Which of 13 crystals that contain tungsten has a minimum direct gap of 1.409 eV (tolerance 0.040 eV)? Candidates are evaluated sequentially with rev-vdW-DF2 in Quantum ESPRESSO 7.5. Previously calculated mean nearest-neighbour distances for all candidates are as follows.

| candidate | structure | mean nearest-neighbour distance (Å) |
|---|---|---|
| Cu2WSe2S2 | P2 | 2.3014 |
| WCl6 | Im-3m | 2.3012 |
| NbReW2Se8 | Pmm2 | 2.5399 |
| W2Te3Se | P-6m2 | 2.6738 |
| NbReW2Te8 | Pmm2 | 2.7384 |
| WMoSe2S2 | P3m1 | 2.4759 |
| NbReW2S8 | Pmm2 | 2.4126 |
| W2TeSe2S | P3m1 | 2.5405 |
| WTe2 | R3m | 2.7431 |
| W3MoSe8 | Pmm2 | 2.5415 |
| WMo2Se2S4 | P3m1 | 2.4426 |
| WSe2 | P6_3/mmc | 2.5437 |
| W2Mo2SeS7 | P3m1 | 2.4248 |

For crystals that contain tungsten, a smaller minimum direct gap is mostly found together with a larger mean nearest-neighbour distance, according to earlier results. Candidates are chosen accordingly. For W2TeSe2S, the first candidate, the calculated minimum direct gap is 0.809 eV. The value falls short of the target. Cu2WSe2S2, whose mean nearest-neighbour distance is smaller at 2.3014 Å, is calculated next. It gives 1.415 eV. With this result, the crystal matching the target of 1.409 eV is found.